### Screening films with (11-20) faces by surface energy

I wanted to find, among 14 films with (11-20) faces, one with a surface energy of 0.316 J/m² give or take 0.060 J/m². Each candidate was calculated in turn with MACE-MPA-0 in MACE 0.3.16. I collected the mean nearest-neighbour distance of the candidates from earlier calculations in this table:

| candidate | crystal structure | film | mean nearest-neighbour distance (Å) |
|---|---|---|---|
| CoNiSi4(11-20) | R-3m | 3.8 Å | 2.308 |
| CoNiPt2Si2(11-20) | R3m | 7.7 Å | 2.287 |
| Ga2GeTe(11-20) | R3m | 4.2 Å | 2.502 |
| AlGaBiSb(11-20) | R3m | 4.5 Å | 2.689 |
| Si2GeC(11-20) | R3m | 7.0 Å | 2.006 |
| CsRbI2(11-20) | R-3m | 13.5 Å | 3.720 |
| In3AsP2(11-20) | P3m1 | 8.4 Å | 2.559 |
| MgCd2Te3(11-20) | P3m1 | 7.0 Å | 2.796 |
| KLuF4(11-20) | R-3m | 3.9 Å | 2.189 |
| CdSnAs2(11-20) | R-3m | 6.0 Å | 2.672 |
| KSbO3(11-20) | R-3 | 5.5 Å | 2.085 |
| TaNbN2(11-20) | P-6m2 | 7.4 Å | 2.136 |
| K4ZnSeC(11-20) | R3m | 13.8 Å | 2.638 |
| CoIrSi4(11-20) | R-3m | 7.8 Å | 2.316 |

In earlier results for films with (11-20) faces, the ones with a larger mean nearest-neighbour distance mostly had a lower surface energy, which is what I used here. I began with CoNiPt2Si2(11-20). Its surface energy comes out at 1.658 J/m². Since the value is too high, the next choice is MgCd2Te3(11-20), whose mean nearest-neighbour distance is larger at 2.796 Å. The result is 0.222 J/m². Linearly, the last two results point to a mean nearest-neighbour distance of about 2.763 Å. The nearest remaining crystal is AlGaBiSb(11-20) with 2.689 Å. It comes out at 0.373 J/m². So this crystal is the answer, after three runs.